**Screening crystals of space group Pmma for a given Debye temperature**

Which of these 9 crystals of space group Pmma has a Debye temperature of 730.35 K, within 20.00 K? To find out, we calculate the Debye temperature candidate by candidate, with MACE-MPA-0 in MACE 0.3.16.

Before starting, it helps to recall the volume per atom of the candidates, known from earlier calculations:

```
candidate  volume per atom (Å³)
AlMoN2                      9.6
In3Ru2Pb                   22.4
VWB4                        8.3
FeCoNi2                    11.2
ScVSi2                     14.9
HfNi2Si                    13.6
Co3PdSiGe                  12.3
LaGeNO2                    12.0
TaVB4                       8.5
```

To choose among the candidates, we use a trend seen in earlier results for crystals of space group Pmma: those with a larger volume per atom mostly show a lower Debye temperature.

The calculation for Co3PdSiGe comes first and gives 400.31 K.

Since the value is too low, the next candidate should have a smaller volume per atom. We take VWB4, with 8.3 Å³, which gives 738.39 K.

With this, the target of 730.35 K is met, and the search among the crystals ends.